Which biaxial strain in its plane gives AsP (single layer) a minimum direct gap of 0.70 eV? A result within 0.02 eV counts as a hit. Runs are made with rSCAN in GPAW. The structures used here come from an earlier relaxation with PBEsol. Only a fixed set of settings is available. These are -1.5, -0.75, 0, +0.75 and +1.5 %.

We start at 0 %. The result is 0.89 eV. Too high so far. A single run cannot show the direction. We therefore try -1.5 %, which gives 0.69 eV. The tolerance is met. The search took two runs in total. Interpolation gives a finer answer. Exactly 0.70 eV would need about -1.425 %.